This search varies the strain along [1-100] under uniaxial stress for KYAg10 (P6/mmm). The target is a volume per atom of 20.178 Å³, give or take 0.010 Å³. The calculations use PET-OMAD-S in UPET 0.3.1. We can run at -1.6, -0.8, 0, +0.8 and +1.6 %. No other settings are possible.

First run: at −1.6 %, the value is 20.077 Å³. The current value is too low. The next setting follows from physics, because stretching a crystal usually gives it more volume. We choose −0.8 %. It yields 20.139 Å³.

A linear estimate from the last two runs points to about −0.30 %. We run at 0 %, the closest setting available. The result is 20.201 Å³. No setting meets the target. The results for the neighbours −0.8 % and 0 % bracket 20.178 Å³, but both miss the tolerance. The nearest is 0 %, at 20.201 Å³. Linear interpolation puts the target near −0.30 %.